Calculations with PET-MAD-S 1.6+D3(BJ) in UPET are run on one candidate at a time to find which of 10 crystals of four elements has a density of 6.478 g/cm³, within 0.080 g/cm³. The candidates are listed below with their mean atomic mass, which is already known.

```
candidate            mean atomic mass (u)
Sb4Se3SI4 (Pm)                      105.3
ZnCd2SeS2 (Imm2)                     72.2
Be3HgSe2S2 (Pmm2)                    56.2
ZrTiN2Cl2 (Pmm2)                     39.7
Rb2CdCl2F2 (P4/mmm)                  56.0
Zr3HfSe6S2 (Pm)                      82.5
Al5GaSb3As3 (Pm)                     66.2
SrCaTi2O6 (I-42m)                    31.9
PtSnSe2S2 (C2/m)                     89.3
ZrTiSi2O8 (P3)                       26.9
```

For crystals of four elements, earlier data link a higher mean atomic mass to a higher density in most cases, and this steers the selection. Candidate one is ZnCd2SeS2: 5.005 g/cm³. Below target. Next is PtSnSe2S2, whose mean atomic mass is higher, at 89.3 u. It returns 6.466 g/cm³. The search ends with this crystal, which meets the target after two runs.